## Tuning the surface energy of ScGaN2 (P3m1) by thickness of a film with (11-20) faces

Aim of this experiment: find the thickness of a film with (11-20) faces that brings the surface energy of ScGaN2 (P3m1) to 1.843 J/m² (tolerance 0.001 J/m²). Method: PET-OMAD-S+D3(BJ), as implemented in UPET 0.3.1. In this protocol, the allowed settings are fixed to 5, 6.7, 8.4 and 10.1 Å. Intermediate settings cannot be run.

Run 1 is made at 10.1 Å. Result: 1.823 J/m².
We started at the edge of the range of settings, and the value obtained there falls short of the target. This leaves only one side open. The second step therefore takes 6.7 Å, and the calculation returns 1.845 J/m².
Since the results at 6.7 Å and 10.1 Å bracket the target, the next run is at 8.4 Å, in between. Result: 1.843 J/m².
With this, the target of 1.843 J/m² is met within the tolerance, and the search stops.